Finding the pressure that gives Lu2Ge2O5 (P-3m1) the wanted lattice parameter a

Using the unnamed code with PBEsol, we search for the pressure at which the lattice parameter a of Lu2Ge2O5 (P-3m1) comes to 3.348 Å within 0.002 Å. The calculations are limited to a fixed set of settings, namely 0, 1.5, 3, 4.5 and 6 GPa.

A first calculation at 0 GPa yields 3.376 Å.
So far the value is too high. Since pressure usually shortens the lattice parameters, the next run moves to the side that this points to, with 1.5 GPa, and gives 3.365 Å.
A linear estimate from the last two results puts the target near 3.8 GPa. We therefore run at 4.5 GPa, the closest available setting, and obtain 3.347 Å.
The result falls within the tolerance, which completes the search in three runs.